### Finding the biaxial strain in the (0001) plane that gives Zr2Hf2Se5S3 (P3m1) the mean nearest-neighbour distance we want

Our goal here is a mean nearest-neighbour distance of 2.6103 Å for Zr2Hf2Se5S3 (P3m1), within 0.0020 Å. We vary the biaxial strain in the (0001) plane and calculate each setting with LDA in SIESTA. Here the calculations cover 0, +1, +2 and +3 % and no other settings.

We start at 0 % and get 2.5915 Å. Right now we are too low. Here the physics helps: stretching a crystal usually moves its atoms apart. That points us to +2 %, which gives 2.6062 Å. If we draw a straight line through the last two points, it reaches the target near +2.6 %. We run the closest available setting, +3 %, and get 2.6138 Å. No setting does the job. The neighbours +2 % and +3 % bracket 2.6103 Å, but both miss the tolerance. Of the two, +3 % gets nearest, with 2.6138 Å. Interpolating linearly between them, we would hit 2.6103 Å at about +2.5 %.